## Selecting from crystals of the ReO3 type by maximum zone-centre phonon frequency without LO shift

Which of 9 crystals of the ReO3 type has a maximum zone-centre phonon frequency without LO shift of 712.94 cm⁻¹, within 10.00 cm⁻¹? We calculate the maximum zone-centre phonon frequency without LO shift candidate by candidate with PBEsol in VASP 6.6.1.

Earlier calculations give the bulk modulus for every candidate, as the following table shows.

```
candidate,bulk modulus (GPa)
OsO3,250.19
WO3,246.82
MoO3,224.41
ScF3,97.52
Au3N,120.34
AlF3,131.87
InF3,93.08
WSe3,83.92
YF3,78.12
```

Among crystals of the ReO3 type, a higher bulk modulus mostly goes with a higher maximum zone-centre phonon frequency without LO shift, according to earlier results. We use this to pick the next candidate.

We start with WSe3. The calculation gives 246.03 cm⁻¹.

This is too low, so we take a crystal with a higher bulk modulus next: OsO3, whose bulk modulus is 250.19 GPa. It gives 765.51 cm⁻¹.

The last two results define a line that meets the target at a bulk modulus of roughly 233.36 GPa. We choose MoO3, with 224.41 GPa, and get 538.34 cm⁻¹.

From a linear estimate through the last two points, the target lies at a bulk modulus of about 244.22 GPa. WO3, at 246.82 GPa, comes closest and returns 582.18 cm⁻¹.

We end the search after four runs with no crystal found. Applied to the values obtained, the rule that guides the search requires a bulk modulus between 246.82 GPa and 250.19 GPa. All untried candidates lie outside this window. The closest value is OsO3's, 765.51 cm⁻¹.